Target: an ionisation energy of 9.5 eV, give or take 0.2 eV. Candidates: 11 films with (100) faces. Method: HSE06@PBE in GPAW, one crystal per run. All structures were first relaxed with LDA. The calculations here then started from them.

The table lists the band gap of every candidate, taken from earlier calculations.

\begin{tabular}{lrrr}
\hline
candidate & crystal structure & film & band gap (eV) \\
\hline
RbGaF4(100) & I-4m2 & 3.7 Å & 6.79 \\
Al3AsP2(100) & Imm2 & 3.9 Å & 3.00 \\
Zn3SeS2(100) & Imm2 & 3.8 Å & 3.90 \\
YBiTeO2(100) & I4mm & 7.8 Å & 1.95 \\
Al3As2P(100) & I-4m2 & 9.9 Å & 1.46 \\
GeO2(100) & rutile & 4.4 Å & 4.40 \\
SiPbO4(100) & Pmn2\_1 & 6.0 Å & 1.75 \\
Cd2SeS(100) & Pmn2\_1 & 8.3 Å & 2.63 \\
PbClF(100) & P4/nmm & 8.0 Å & 4.80 \\
SiGe4(100) & C2/m & 11.4 Å, H-capped & 1.63 \\
Ga2O3(100) & C2/m & 17.7 Å & 4.21 \\
\hline
\end{tabular}

Among films with (100) faces, a larger band gap has mostly gone with a higher ionisation energy in earlier results, so the search uses that.

The first run, for Al3As2P(100), gives 5.8 eV.

Below target. Next is PbClF(100), with a larger band gap of 4.80 eV. Result: 7.3 eV.

Since that is too low, we pick a crystal with a larger band gap, namely RbGaF4(100) at 6.79 eV. It gives 9.5 eV.

This is the crystal that was sought, with a value matching 9.5 eV.